### Finding a crystal with a given minimum direct gap among crystals of three elements

Goal: a minimum direct gap of 4.96 eV (tolerance 0.20 eV) among 13 crystals of three elements. Method: G0W0@PBE in VASP, one candidate per run. The crystal structures were relaxed beforehand with PBEsol. For every candidate, the mean atomic mass was known beforehand. It is listed below.

| candidate | mean atomic mass (u) |
|---|---|
| NbInO4 (P2/c) | 45.3 |
| Cd2TeSe (P3m1) | 107.8 |
| KHgF3 (cubic perovskite) | 59.3 |
| KTlI2 (P-3m1) | 124.3 |
| MgSiO3 (R3c) | 20.1 |
| KNO2 (Imm2) | 21.3 |
| Rb2TiCl6 (Fm-3m) | 47.9 |
| MgBe2N2 (P-3m1) | 14.1 |
| Al3GaO6 (R3) | 24.7 |
| Rb2SnBr6 (Fm-3m) | 85.5 |
| ZrTiO4 (R-3m) | 33.8 |
| CaSb2O6 (P-31m) | 42.2 |
| GaAl3As4 (Amm2) | 56.3 |

I guide the choice by a trend seen in earlier results for crystals of three elements: those with a higher mean atomic mass mostly have a smaller minimum direct gap.

My first calculation was for CaSb2O6. It gave 5.19 eV. Since the value exceeds the target, I took NbInO4, whose mean atomic mass is higher at 45.3 u. The result was 4.89 eV. This crystal is the one I was looking for.